### The pressure that gives ReMoS4 (R3m) a chosen lattice parameter c

Calculations with PBE+D3(BJ), run in VASP, were used to find the pressure that brings the lattice parameter c of ReMoS4 (R3m) to 35.2080 Å, allowing a deviation of 0.0700 Å. Calculations for this entry are available only at 0, 1.5, 3 and 4.5 GPa.

The first run, at 0 GPa, gives 35.7336 Å. Given that pressure usually shortens the lattice parameters, a result that is too high calls for a move toward 1.5 GPa. The run there gives 35.1791 Å. The result lies within the allowed deviation from the target, so the search ends after two runs. Exactly 35.2080 Å would correspond, by interpolation between the runs, to about 1.42 GPa.